For Ir (diamond), the density is to reach 14.70 g/cm³, within 0.03 g/cm³. The pressure needed for this is found with PBE calculations in the unnamed code. The available runs are limited to -2, -1, 0, 0.3, 0.7, 1.5, 3, 5, 7.5 and 10 GPa.

At 0 GPa, the first run gives 14.80 g/cm³.

The result so far is too high. Since pressure raises the density, the next setting is -1 GPa. It gives 14.72 g/cm³.

With this, the target is reached. Two runs were needed in total.